## Sc2AlIn3N6 (Cm): adjusting biaxial strain in the (001) plane to obtain a required minimum direct gap

For Sc2AlIn3N6 (Cm), the question is which biaxial strain in the (001) plane yields a minimum direct gap of 1.444 eV, within 0.008 eV. The answer is sought through LDA calculations performed with SIESTA 5.4.2. Prior to these calculations, all structures were relaxed using PBE. Only the settings -3.6, -2.4, -1.2 and 0 % are accessible to the calculations.

The run at −1.2 % returns 1.373 eV. A second run is needed to find the direction, the first value being too low. It is made at −3.6 % and gives 1.449 eV. This lies within the tolerance, and the search ends here. By interpolation, a value of precisely 1.444 eV corresponds to roughly −3.44 %.